### WS2 (P6_3/mmc): biaxial strain in the (0001) plane required for a target minimum direct gap

For WS2 (P6_3/mmc), the aim is a minimum direct gap of 2.01 eV, within 0.03 eV, by adjusting the biaxial strain in the (0001) plane. Each run is calculated with vdW-DF-cx in SIESTA 5.4.2. Runs could be performed at -2, -1, 0, +1 and +2 % and at no other settings.

The first run, at 0 %, gives 1.86 eV.

With the value too low and only one run so far, a second run at -1 % is needed. It yields 2.01 eV. This lies within the tolerance, and the search ends after two runs.